Task: find the biaxial strain in the (100) plane that gave NiAg2Hg (C2/m) an in-plane stress of 0.94 GPa, to within 0.10 GPa. The calculations were done with MACE-MPA-0 in MACE. Runs could be carried out only at -1.6, -0.8, +0.8 and +1.6 %, so the search was restricted to these settings.

The search started with a run at +1.6 %, which gave 1.83 GPa.

At this stage the value was too high. It is known that more stretching needs more tensile stress. The search therefore continued with +0.8 %, and the result was 0.92 GPa. With the result inside the tolerance around the target of 0.94 GPa, the search finished after two runs.